The search concerns 9 crystals of four elements, and the goal is a minimum direct gap of 2.43 eV, within 0.08 eV. With PBE in VASP, the candidates are calculated one at a time.

Earlier calculations give the volume per atom of each candidate, as listed in the following table.

```
candidate            volume per atom (Å³)
HfWH2O6 (R-3)                       9.234
ZrCdSeC (P3m1)                     23.412
HfAl2GeO6 (P4/mmm)                  9.935
CaZr8Pb7O24 (Pm-3m)                14.617
Ca2TiSnO6 (Pmm2)                   13.070
La2TiPbO6 (I4/m)                   14.927
YScGaN3 (Pm)                       12.282
LaScTa2O8 (C2)                     12.724
Ge2SnTe2Se (Cm)                    28.223
```

In the search that follows, one guide is the trend seen earlier for crystals of four elements: where the volume per atom is larger, the minimum direct gap is mostly smaller. We begin with HfWH2O6, which gives 2.56 eV. Since the value exceeds the target, the search moves to HfAl2GeO6, whose volume per atom of 9.935 Å³ is larger. Its result is 2.46 eV. With this result inside the tolerance, the search among the crystals stops here.